**Searching crystals of space group Cm for a crystal with a chosen minimum direct gap**

One of 12 crystals of space group Cm is wanted with a minimum direct gap of 1.14 eV, within 0.10 eV. Candidates are calculated one at a time with PBEsol, using VASP.

The mean atomic mass of all candidates is already available and is shown below.

```json
[
  {"candidate": "Mg3Cd4Te6Se", "mean atomic mass (u)": 98},
  {"candidate": "AlGa3Sb4", "mean atomic mass (u)": 90},
  {"candidate": "Mg2Al3InO8", "mean atomic mass (u)": 27},
  {"candidate": "Cs4N3Cl3", "mean atomic mass (u)": 68},
  {"candidate": "CsPTeH2O3", "mean atomic mass (u)": 43},
  {"candidate": "Mg6Cd2SeS7", "mean atomic mass (u)": 42},
  {"candidate": "Ga5InAs6", "mean atomic mass (u)": 76},
  {"candidate": "Rb2Ge2I3Br3", "mean atomic mass (u)": 94},
  {"candidate": "Rb2BrClO6", "mean atomic mass (u)": 38},
  {"candidate": "Al3BiO6", "mean atomic mass (u)": 39},
  {"candidate": "Al3Ga5As4P4", "mean atomic mass (u)": 53},
  {"candidate": "Tl3AsSe2S", "mean atomic mass (u)": 125}
]
```

Among crystals of space group Cm, the mean atomic mass and the minimum direct gap tend to move in opposite directions in earlier results, so a higher mean atomic mass points to a smaller minimum direct gap. This helps decide where to look.

1. The first candidate is Tl3AsSe2S, and its minimum direct gap comes out at 0.33 eV.
2. The result falls short, which calls for a crystal with a lower mean atomic mass. The choice falls on Mg3Cd4Te6Se, at 98 u, and the calculation gives 1.20 eV.

This result is close enough to the target of 1.14 eV, which makes this crystal the one sought.